The task in this entry is to find, among 11 crystals that contain molybdenum, one whose minimum direct gap is 1.185 eV within 0.040 eV. Each candidate is calculated separately with PBE in Quantum ESPRESSO. The structures used here had been relaxed beforehand with PBE+D3(BJ), not with the method of the calculations themselves. Each candidate's mean atomic mass is given below. These values are known before the search starts.

```
candidate   structure  mean atomic mass (u)
W2Mo2SeS7        P3m1                  71.9
Mo4TeSe3S4       P3m1                  73.0
Mo2SeS3          Pmm2                  61.2
MoS2              R3m                  53.4
WMo3Se2S6        P3m1                  68.5
WMoTeSe3         P3m1                 107.4
Mo4Te3S5           Cm                  77.2
MoTeS          P6_3mc                  85.2
MoTeSe          P-6m2                 100.8
MoSe2             R3m                  84.6
MoS2         P6_3/mmc                  53.4
```

For crystals that contain molybdenum, earlier results show that a smaller minimum direct gap mostly comes with a higher mean atomic mass. This guides my choice among the candidates.

The first candidate is Mo4Te3S5, and its minimum direct gap comes out as 0.918 eV. To bring the value up I take WMo3Se2S6, whose mean atomic mass of 68.5 u is lower. It yields 1.023 eV. Too low. I therefore pick Mo2SeS3, whose mean atomic mass is lower at 61.2 u, and obtain 1.176 eV. So Mo2SeS3 is the answer, with 1.176 eV, found in three runs.